Using VASP 6.6.1 with SCAN, we calculate the band gap of 12 crystals that contain germanium one by one until one comes to 2.9 eV, within 0.1 eV. Before these calculations, all structures were relaxed with a different method, PBEsol.

We start from the mean atomic mass of each candidate, already available and shown below.

| candidate | structure | mean atomic mass (u) |
|---|---|---|
| ZrGeO4 | P-4m2 | 38 |
| SiGeO4 | P2_1/c | 27 |
| SiGe2Sn | P-4m2 | 73 |
| Ba2GePbF12 | C2/m | 49 |
| TiGeO4 | Pnc2 | 31 |
| TlGe2SbN4 | I-4 | 66 |
| HfGeN2O | Cm | 59 |
| SrZrFe4Ge4 | C2/m | 69 |
| Ta3V7Ge6 | P-62m | 83 |
| HfGeO4 | Pmmn | 53 |
| TiPd4Ge | P-6m2 | 91 |
| V2GeO | Cmmm | 48 |

In earlier results for crystals that contain germanium, the mean atomic mass and the band gap mostly moved in opposite directions, with a higher mean atomic mass matching a smaller band gap. This informs which candidate comes next.

We begin with SrZrFe4Ge4, which gives 0.0 eV. The result falls short of the target. We move to a lower mean atomic mass and take TiGeO4 (31 u), which yields 2.9 eV. This is within the tolerance, so this crystal is the one sought.